### Search among sheets that contain indium for a target effective hole mass

Which of 9 sheets that contain indium has an effective hole mass of 3.0 mₑ, within 0.1 mₑ? Effective hole mass is calculated for one candidate at a time with LDA in SIESTA 5.4.2. Input structures: relaxed with r2SCAN+D3(BJ). The table lists the minimum direct gap of every candidate, taken from earlier calculations.

| candidate | form | minimum direct gap (eV) |
|---|---|---|
| In2Se3 | single layer | 1.3 |
| GaIn3Te4 | single layer | 1.4 |
| In2SeS | 3 layers | 0.9 |
| Ga3In3Te2Se4 | single layer | 1.3 |
| In2TeSe | 2 layers | 0.9 |
| GaInSe2 | single layer | 1.6 |
| InTe | single layer | 1.5 |
| InSe | 4 layers | 1.4 |
| Ga3InSe4 | 2 layers | 1.3 |

Trend used for selection, valid for sheets that contain indium: a larger minimum direct gap usually goes with a larger effective hole mass, according to earlier results.

For Ga3InSe4, the first candidate, the calculation gives 2.3 mₑ. Below target. A candidate with a larger minimum direct gap is taken: GaIn3Te4, minimum direct gap = 1.4 eV, giving 3.0 mₑ. This crystal is the one that was looked for.